For BaAg2O2 (I4_1/amd), we look for the share of Ag replaced by Cu at which the formation energy comes to -1.1852 eV/atom, allowing 0.0100 eV/atom either way. We use SevenNet-0 in SevenNet for each calculation. One practical point before we go on: calculations can be done only at 0, 25, 50, 75 and 100 %.

For a start, we try 100 %, which gives -1.3812 eV/atom. Here is what we know so far: the first run used the end of the range, and its value is too low. The remaining settings all lie on one side of it. Trying 50 % next, we get -1.2823 eV/atom. With a straight line through the two latest results, we expect the target near 1 %. The nearest setting we have is 0 %, and there we get -1.1799 eV/atom. We have hit the target of -1.1852 eV/atom closely enough, so no more runs are needed. In total the search took three runs.